For Sn (I4_1/amd), the biaxial strain in the (100) plane giving a density of 7.27 g/cm³ (within 0.01 g/cm³) is determined by a series of OFR2 runs in VASP 6.6.1. No settings other than -0.8, 0, +0.8 and +1.6 % were considered in the runs.

Starting at 0 %, a value of 7.33 g/cm³ is obtained.
The result is too high, and stretching a crystal usually lowers its density. The next setting is therefore +0.8 %, for which 7.27 g/cm³ is obtained.
The target of 7.27 g/cm³ is met within the tolerance, and the search is stopped.